Using PBE in the unnamed plane-wave code, we calculate the volume per atom of one candidate at a time, looking among 11 crystals that contain sulfur for one that gives 27.739 Å³ within 0.700 Å³.

Before starting, it helps to list what we already know: the mean atomic mass of every candidate.

```
candidate	structure	mean atomic mass (u)
Cd5Se3S2	R3m	86.31
Ga3S2	P6/mmm	54.66
Ge2Bi2S	P-3m1	119.06
SeS	C2	55.52
Sn3S5	R32	64.55
RuS2	CdI2 type	55.06
BaTl4S4	P6mm	120.34
TeS2	Pn-3m	63.91
Zn4Se3S	Pmm2	66.31
PbS2	rutile	90.44
Ge2S	Pnnm	59.11
```

Earlier results tell us something helpful about crystals that contain sulfur: those with a higher mean atomic mass mostly have a larger volume per atom. We let this guide the search.

1. Our first calculation is for BaTl4S4, with a result of 38.925 Å³.
2. To bring the value down toward the target, we try Cd5Se3S2, with a lower mean atomic mass of 86.31 u. The result is 28.206 Å³.

This is within the tolerance of the target, so this crystal is the one we were looking for.